The task is to pick out, from 14 films with (100) faces, a crystal whose minimum direct gap is 3.70 eV within 0.20 eV. Candidates are run one after another with r2SCAN in VASP 6.6.1.

Table of mean nearest-neighbour distances for the candidates, taken from earlier calculations:

| candidate | crystal structure | film | mean nearest-neighbour distance (Å) |
|---|---|---|---|
| BSbO4(100) | I-4 | 12.0 Å | 1.52 |
| Al2O3(100) | C2/m | 5.7 Å | 1.78 |
| SiO2(100) | P4_12_12 | 7.6 Å | 1.61 |
| NaSbO3(100) | Pnma | 5.5 Å | 2.00 |
| GaAlAs2(100) | Pmn2_1 | 6.0 Å | 2.44 |
| Cd3Se2S(100) | I-4m2 | 8.6 Å | 2.56 |
| Zn3TeSeS(100) | Imm2 | 4.0 Å | 2.34 |
| TiO2(100) | rutile | 11.5 Å | 1.88 |
| AlInAsP(100) | Pmn2_1 | 6.1 Å | 2.41 |
| ZrHfO4(100) | Cmmm | 13.7 Å | 2.01 |
| Ga2InSbAs2(100) | Imm2 | 6.3 Å | 2.51 |
| ThSeO(100) | P4/nmm | 10.0 Å | 2.56 |
| GeSnO4(100) | P-42_1m | 9.2 Å | 1.89 |
| ZrBN2Cl(100) | I-4m2 | 7.8 Å | 1.73 |

Within films with (100) faces, earlier results suggest that a larger mean nearest-neighbour distance mostly means a smaller minimum direct gap. Candidates picked with that in mind.

1. The first crystal calculated is AlInAsP(100), giving 0.98 eV.
2. Too low, so next a crystal with a smaller mean nearest-neighbour distance: Al2O3(100) (mean nearest-neighbour distance 1.78 Å), which gives 5.22 eV.
3. From a linear estimate the target should lie at a mean nearest-neighbour distance of about 2.01 Å. The nearest candidate still untried is ZrHfO4(100), at 2.01 Å, which gives 4.19 eV.
4. Result above target. Next candidate Zn3TeSeS(100), whose mean nearest-neighbour distance of 2.34 Å is larger. It gives 2.36 eV.

Nothing found after four runs. The results and the guiding rule place the wanted mean nearest-neighbour distance between 2.01 Å and 2.34 Å. No candidate left untried lies there. Nearest was ZrHfO4(100), with 4.19 eV.